# Selecting a crystal by longitudinal speed of sound among crystals of three elements

Here, 12 crystals of three elements are candidates, and the task is to find one whose longitudinal speed of sound is 6.455 km/s, within 0.200 km/s. Longitudinal speed of sound is calculated for each in turn with LDA in Quantum ESPRESSO.

Known values of mean atomic mass for all candidates are as follows.

```
candidate  structure  mean atomic mass (u)
ScInO3      P6_3/mmc                  41.6
SrIn2H2        P-3m1                  63.9
MgCdO2        P4/mmm                  42.2
La4Sb3As       Pm-3m                 124.5
Sc3GaPb        Pm-3m                  82.4
B6Sb5P          P3m1                  58.7
Ti2PtW        P4/mmm                 118.7
ScAlO3           R3c                  24.0
Mg3ZnO4         R-3m                  25.3
Ga3As2P        I-4m2                  65.0
Zn2TeSe         P3m1                  84.3
NbAlO4          C2/c                  30.6
```

In earlier results for crystals of three elements, crystals with a higher mean atomic mass mostly show a lower longitudinal speed of sound, and the candidates are chosen accordingly.

First, Ga3As2P is calculated, giving 5.330 km/s.

MgCdO2 follows, as its mean atomic mass of 42.2 u is lower and the last result was too low. The result is 6.498 km/s.

This is within the tolerance of the target, so this crystal is the one sought.